Searching bismuth-doped crystals for a wanted maximum gap near the Fermi level

Which of 13 bismuth-doped crystals has a maximum gap near the Fermi level of 2.0 eV, within 0.1 eV? We calculate the maximum gap near the Fermi level with r2SCAN+D3(BJ)-ATM in the unnamed code, one candidate at a time. The table below lists the distance to the site's neighbours of every candidate, taken from earlier calculations.

```
candidate	crystal structure	defect	mean distance to neighbours (Å)
TiO2	I4_1/amd	Bi-doped, cell of 30 atoms	2.15
Mg2ZnCd2HgTe6	C2	Bi-doped, cell of 36 atoms	3.04
Sn2O3	–	Bi-doped, sheet, cell of 30 atoms	2.35
AlAs	zinc blende	Bi-doped, cell of 54 atoms	2.63
ZrO2	rutile	Bi-doped, cell of 24 atoms	2.21
ZrTiS4	P-3m1	Bi-doped, cell of 24 atoms	2.66
Mo2Te3Se	P3m1	Bi-doped, cell of 24 atoms	2.82
Ge2SnO6	C2	Bi-doped, cell of 36 atoms	2.11
InAg2BSe4	I-4	Bi-doped, cell of 32 atoms	2.37
Sb2AsS2	C2/m	Bi-doped, cell of 30 atoms	2.86
InSiTe3	P-31m	Bi-doped, cell of 30 atoms	2.66
Mg2GeO4	spinel	Bi-doped, cell of 56 atoms	2.09
ScVO4	I4_1/a	Bi-doped, cell of 24 atoms	2.00
```

The choice follows a trend from earlier results for bismuth-doped crystals: those with a larger distance to the site's neighbours mostly have a smaller maximum gap near the Fermi level.

The first candidate, Bi-doped Mg2ZnCd2HgTe6, gives 1.1 eV. A smaller distance to the site's neighbours should raise the value, so we try Bi-doped ZrTiS4 (2.66 Å) and find 0.6 eV. The value for Bi-doped ZrTiS4 moves the wrong way. Clearly the distance to the site's neighbours is not all that counts. Since the value is too low, we choose Bi-doped Ge2SnO6, with a smaller distance to the site's neighbours of 2.11 Å. The calculation gives 1.6 eV. Too low, so we pick a crystal with a smaller distance to the site's neighbours, namely Bi-doped ScVO4 at 2.00 Å. It yields 2.3 eV. A linear estimate gives a distance to the site's neighbours of about 2.05 Å. Bi-doped Mg2GeO4 comes nearest among the remaining candidates, with 2.09 Å, and its result is 2.0 eV. The crystal thus fulfils the condition, and the search ends after five runs.